# The band gap across crystals that contain sulfur: finding a match to a target

Here the search runs over 15 crystals that contain sulfur, seeking a band gap of 0.94 eV within 0.10 eV. We compute one candidate at a time, with rSCAN in VASP.

Earlier calculations give the following values of formation energy for the candidates.

```
candidate      structure  formation energy (eV/atom)
Ca2Pb2BiSbS         I4mm                      -0.763
Mg2ZnCdSeS3         Amm2                      -1.201
BaCa2PbBiSbS        I4mm                      -1.182
Tl3AsS3              R3m                      -0.399
Hg5TeSeS3           Imm2                      -0.198
Mg2Cd2SeS3          Amm2                      -1.190
Mg3SeS2             P3m1                      -1.589
Mg2Ge2SeC2S         Fmm2                      -0.088
Hg3SeS2             P3m1                      -0.216
Cd5Se4S              R3m                      -0.749
LiGaSeS       I2_12_12_1                      -1.126
Ag6SbPS6              R3                      -0.189
Zn3SeS2             P3m1                      -0.927
Ge2SeS            P4/mmm                      -0.135
Ga2TeS            P4/mmm                      -0.243
```

Among crystals that contain sulfur, a higher formation energy has mostly gone together with a smaller band gap in earlier results, and we use this to choose.

The first candidate is Hg5TeSeS3, with a band gap of 0.00 eV.

The value is below the target, so we turn to a crystal with a lower formation energy. For Cd5Se4S, at -0.749 eV/atom, the result is 1.00 eV.

The search is therefore over: this crystal meets the requirement.